Looking for the share of Ge replaced by Si that gives Ge (diamond) the wanted density

We want the density of Ge (diamond) at 3.41 g/cm³, within 0.10 g/cm³, and need the share of Ge replaced by Si that gets us there. Method: PBE, program: GPAW 26.7.0. The available settings are limited to 0, 12.5, 62.5, 75 and 100 %, and the answer must be sought among these.

At 12.5 % the first run comes out at 4.74 g/cm³.

Too high so far. To see which direction helps, a second run at 62.5 %: 3.43 g/cm³. That is within the tolerance, so the search stops here after two runs.